**The minimum direct gap of Ba3ZrTi2O9 (Pmm2) as a function of biaxial strain in the (001) plane: search for the target value**

At which biaxial strain in the (001) plane does the minimum direct gap of Ba3ZrTi2O9 (Pmm2) come to 2.35 eV, within 0.01 eV? This is answered by PBE calculations carried out in VASP 6.6.1. Runs are restricted to 0, +1.2, +2.4 and +3.6 %, and no other settings can be used.

A first run is made at 0 %, giving 2.56 eV. A result above the target was obtained at the very first setting, which lay at one end of the range. Only one direction was therefore left open, and +2.4 % was run next, giving 2.41 eV. A straight line through the last two runs reaches the target at about +3.4 %. The nearest available setting is +3.6 %, which gives 2.35 eV. With this, 2.35 eV is matched within the tolerance after three runs, and the search is closed.